### Determination of the biaxial strain in the (0001) plane that gives B2PN (P3m1) the required in-plane stress

Calculations with PET-OMat-S in UPET are carried out at several settings of biaxial strain in the (0001) plane in order to determine where the in-plane stress of B2PN (P3m1) reaches -6.71 GPa, within 0.70 GPa. Calculations are available only at the following settings: -1.5, -0.75, +0.75 and +1.5 %.

The first run, at +0.75 %, gives 3.67 GPa.

At this stage the result is too high. It is known that more stretching needs more tensile stress. The search therefore moves to -0.75 %, where the calculated value is -3.54 GPa.

A straight line through the last two runs reaches the target at about -1.41 %. The nearest available setting is -1.5 %, which gives -7.20 GPa.

This is sufficiently close to -6.71 GPa, and the search concludes at this point.